Consider GaAlN2 (P4/mmm). Calculations with PBEsol in VASP 6.6.1 are used to find the strain along [110] under uniaxial stress at which its transverse strain equals 0.50 %, to within 0.05 %. In this exercise the calculations can be carried out only at the settings -1.5, -0.75, +0.75 and +1.5 %, so the answer must be chosen from among these values.

A first calculation at −0.75 % yields 0.24 %. At this stage the value is too low. It is known that a crystal that is stretched in one direction usually shrinks across it, and so the setting −1.5 % should bring the value closer to the target. The run gives 0.48 %. That is close enough to 0.50 % to meet the tolerance, and the search is therefore finished.